# What biaxial strain in the (001) plane gives ZnSiN2 (P2_1/c) the band gap we want?

The question here is which biaxial strain in the (001) plane brings the band gap of ZnSiN2 (P2_1/c) to 3.256 eV, within 0.006 eV. We answer it with PBE+U calculations in VASP. These calculations start from structures that had already been relaxed with another method, PBE. Runs are possible at -1.5, -1, -0.5 and 0 %, and at no other settings.

To begin with, a run at 0 % gives 3.169 eV.

The opening run sat at one end of the range of settings, and its value was too low. With only one direction left to explore, we move to -1 %, which produces 3.257 eV.

This meets the target of 3.256 eV within the tolerance, so no further runs are needed. In all, the search took two runs.